We want to find the biaxial strain in the (110) plane at which AlP (zinc blende) has an in-plane stress of 1.38 GPa, give or take 0.10 GPa. To do so, we run calculations with GFN1-xTB in tblite 0.8.0. It helps to keep in mind that the calculations cover just -1, -0.5, +0.5 and +1 %, and nothing beyond these settings.

The search opens at −1 %, with a result of −1.45 GPa. It is known that more stretching needs more tensile stress. Because the result obtained so far is too low, the next run uses −0.5 %, and it yields −0.72 GPa. A straight line through the last two runs reaches the target at about +0.94 %. The nearest available setting is +1 %, which gives 1.33 GPa. This result is within the tolerance, which brings the search to an end.